Which of these 11 sheets that contain oxygen has a minimum direct gap of 1.87 eV, within 0.10 eV? The minimum direct gap is calculated for one candidate at a time with r2SCAN+rVV10 in the unnamed code.

Earlier calculations give the mean nearest-neighbour distance for each candidate:

| candidate | form | mean nearest-neighbour distance (Å) |
|---|---|---|
| TiGeO3 | single layer | 1.91 |
| W4S3O5 | 2 layers | 2.11 |
| NbI2O | 3 layers | 2.34 |
| ZnWO4 | 3 layers | 1.84 |
| MgMn2O8 | 3 layers | 1.63 |
| Pt4SeS3O4 | single layer | 2.20 |
| WMoO6 | single layer | 1.77 |
| MgTiO3 | single layer | 1.91 |
| LaBiI2O2 | 2 layers | 2.72 |
| ZnSn2O3 | single layer | 2.10 |
| SrSnO2 | single layer | 2.18 |

We can use a trend seen before in sheets that contain oxygen: a larger mean nearest-neighbour distance mostly comes with a smaller minimum direct gap. It points to the next candidate.

The first candidate is MgTiO3. Its minimum direct gap comes out at 3.95 eV.

The last result sits above the target. Next comes LaBiI2O2, with its larger mean nearest-neighbour distance of 2.72 Å, and it gives 1.87 eV.

This crystal meets the target, and we stop.